Which of 16 crystals of three elements has a mean nearest-neighbour distance of 2.5868 Å, within 0.0400 Å? We calculate the mean nearest-neighbour distance with r2SCAN in the unnamed code, one candidate at a time.

We already have the mean atomic mass for all candidates, as listed below.

| candidate | structure | mean atomic mass (u) |
|---|---|---|
| SiGe4C3 | Pmm2 | 44 |
| Ta2BP | R-3m | 101 |
| Cs3CeF6 | Fm-3m | 65 |
| Ni3RuSi8 | Pm-3m | 42 |
| Ti3NbSi8 | Cm | 38 |
| NbAgN2 | R-3m | 57 |
| AgC2N3 | Cmcm | 29 |
| BaSrO4 | Pmmn | 48 |
| Li3W4O12 | Im-3m | 50 |
| LaInCu2 | Heusler | 95 |
| Ba3MoO6 | C2/m | 60 |
| GeSnO4 | P6_3mc | 43 |
| InAlN2 | P4/mmm | 42 |
| In2HgTe4 | I-42m | 134 |
| YScO3 | I4/mcm | 36 |
| ZrSi7C8 | Pm | 24 |

For crystals of three elements, a higher mean atomic mass has mostly gone together with a larger mean nearest-neighbour distance in earlier results, and this helps us decide which candidate to try.

1. A first calculation for SiGe4C3 gives 2.0557 Å.
2. The value lies below the target. We therefore choose a crystal with a higher mean atomic mass, namely LaInCu2 (95 u), which gives 2.9675 Å.
3. From a linear estimate, a mean atomic mass of about 74 u should hit the target. Of the remaining crystals, Cs3CeF6 is closest at 65 u, and its result is 2.5989 Å.

That is close enough to 2.5868 Å, and the search among the crystals is complete.